**Pr2CuO4 (I4/mmm): setting the change in volume per atom by changing the pressure**

For Pr2CuO4 (I4/mmm), the pressure is changed until the change in volume per atom is -4.07 %, within 0.30 %. All runs are done with PBE in VASP 6.6.1. Only the values 2.5, 5, 7.5 and 10 GPa can be sampled in the calculations.

At 2.5 GPa, the first run gives -1.74 %. Run one used the outermost setting, and the value came out too high. The remaining settings are all on one side. The search moved to 7.5 GPa. This run gave -4.94 %. The last two runs, joined by a straight line, point to about 6.1 GPa. At 5 GPa, the nearest available setting, the result is -3.32 %. The results for 5 GPa and 7.5 GPa lie on either side of the target of -4.07 %. These settings are neighbours. Neither is within the tolerance, so no setting fits. The nearest result is -3.32 %, from 5 GPa. Between the two, a straight line reaches the target at about 6.2 GPa.